## Search for a target band gap among crystals that contain indium

Which of 9 crystals that contain indium has a band gap of 0.836 eV, within 0.040 eV? The band gap is calculated for one candidate at a time with LDA in VASP. The volume per atom of each candidate, known from earlier calculations, is listed below.

```
candidate,volume per atom (Å³)
YScInN3 (C2/m),12.5
AlIn3Sb4 (P-43m),32.3
InAlN2 (P-6m2),12.3
YInAg2Te4 (P222_1),33.2
In4CoPd (P4/mmm),19.6
InAuSe2 (I4/mcm),21.2
Sc2AlInN4 (Pmm2),10.7
LiIn2Pd (Heusler),16.7
LiIn2AgPt4 (P4/mmm),15.5
```

For crystals that contain indium, earlier results indicate that the band gap mostly falls as the volume per atom rises: a larger volume per atom usually means a smaller band gap. This informs the selection. For LiIn2Pd, the first candidate, the band gap comes out as 0.000 eV. Too low, so the search turns to a smaller volume per atom, choosing Sc2AlInN4 (10.7 Å³), which gives 1.123 eV. The last two results, joined by a straight line, point to a volume per atom near 12.2 Å³. Among those left, InAlN2 at 12.3 Å³ is closest, and it gives 0.840 eV. This crystal is therefore the one sought, and the search ends.